To find the pressure that brings the Drude plasma energy of MnNi (CsCl type) to 5.636 eV within 0.020 eV, runs with PBEsol in VASP are made at several settings. Runs could be performed at 0, 5, 10, 15 and 20 GPa and at no other settings.

To begin with, a run at 5 GPa gives 5.667 eV. Since the value is too high and a single run gives no direction, a second one follows at 10 GPa, yielding 5.774 eV. The last step went the wrong way, so the next run is at 0 GPa, on the other side. It gives 5.586 eV. Between 0 GPa and 5 GPa, which are neighbours among the available settings, the target of 5.636 eV is crossed, yet both results miss the tolerance. Of these, 5 GPa comes closest at 5.667 eV. Linear interpolation places the target near 3.1 GPa.